## A crystal of the required electron affinity among single layers

Using LDA in SIESTA, we calculated the electron affinity of one candidate at a time, looking among 13 single layers for a value of 4.451 eV within 0.050 eV. The structures used here had first been relaxed with a different method, r2SCAN+D3(BJ).

Before the search, we gathered the band gap of each candidate from earlier calculations:

| candidate | band gap (eV) |
|---|---|
| Zr2Hf3SeS9 | 0.9 |
| WMoSe2S2 | 1.5 |
| Hf4TiSe10 | 0.1 |
| Sb2S3 | 1.2 |
| Zr2HfSnS8 | 0.8 |
| CrSiTe3 | 0.6 |
| ZrHf4Se10 | 0.6 |
| GaTeCl | 2.4 |
| Pt2Sn3S10 | 1.6 |
| B2AsN | 1.2 |
| In6Se5S | 1.5 |
| In2Se3 | 1.2 |
| Pt2Se3S | 1.4 |

Earlier data on single layers showed a larger band gap mostly paired with a smaller electron affinity. The next candidate was chosen with this in mind. The first candidate was WMoSe2S2, whose electron affinity came out as 4.262 eV. The value lay below the target, so the search moved to a smaller band gap. For Sb2S3, with 1.2 eV, the calculation gave 4.482 eV. With the value inside the tolerance around the target of 4.451 eV, this crystal was the answer, found after two runs.